To find the biaxial strain in the (0001) plane at which GeTe (R3m) has a strain normal to the plane of 2.60 %, within 0.20 %, a series of r2SCAN calculations was run in VASP 6.6.1. Runs can be performed at -2, -1, +1 and +2 %, and at no settings in between.

Starting from -1 %, the first result is 1.25 %. At this point the result is too low. It is known that a crystal that is stretched in a plane usually gets thinner across it. This points the search toward -2 %, where the value is 2.65 %. The result lies within the tolerance, and the search is complete after two runs.